# A crystal with the wanted Young's modulus, picked from crystals that contain nickel

Looking for a Young's modulus of 160 GPa within 5 GPa among 9 crystals that contain nickel, calculating one candidate at a time with MACE-MPA-0 in MACE 0.3.16. From earlier calculations we already know the volume per atom for every candidate. Here they are:

```
candidate           volume per atom (Å³)
TiNi3Si3Ge (Pm)                     13.4
Al3NiCuRu (Amm2)                    13.3
Ni3RuSiGe (Pmn2_1)                  12.0
Fe2Ni5 (C2/m)                       11.2
InNiCu (I4mm)                       14.5
FeNi4Pd (P-3m1)                     12.1
MnFe2Co2Ni7 (P2/m)                  11.3
NiAgPt2 (R-3m)                      15.0
Ta2Co3NiRu2 (C2/m)                  13.2
```

Earlier work on crystals that contain nickel suggests a rule of thumb: where the volume per atom is larger, the Young's modulus is mostly lower. We follow it here.

The first run is InNiCu, giving 78 GPa. Below target. Next is Ta2Co3NiRu2, with a smaller volume per atom (13.2 Å³). Result: 281 GPa. The last result is above the target, so the search moves to a larger volume per atom. TiNi3Si3Ge, with 13.4 Å³, gives 131 GPa. That falls short. Trying a smaller volume per atom with Al3NiCuRu (13.3 Å³) gives 161 GPa. Good enough. Al3NiCuRu comes out at 161 GPa, so we stop here after four runs.